Search over biaxial strain in the (100) plane for a target density in ZrGe3O8 (C222)

This section follows a search for the biaxial strain in the (100) plane that brings the density of ZrGe3O8 (C222) to 5.141 g/cm³, with a tolerance of 0.008 g/cm³, based on PBE runs in SIESTA. Runs are available at -3, -2, -1 and 0 % and at no other settings, which means the setting in question can only be one of these.

The search begins at 0 %, where the result is 4.986 g/cm³. It is known that stretching a crystal usually lowers its density. With the current value too low, this pointed the search toward -1 %, and the run there gave 5.035 g/cm³.

A linear estimate from the last two results places the target near -3.2 %. The closest setting available is -3 %, where the value is 5.139 g/cm³. The result is within the tolerance of the target, which concludes the search.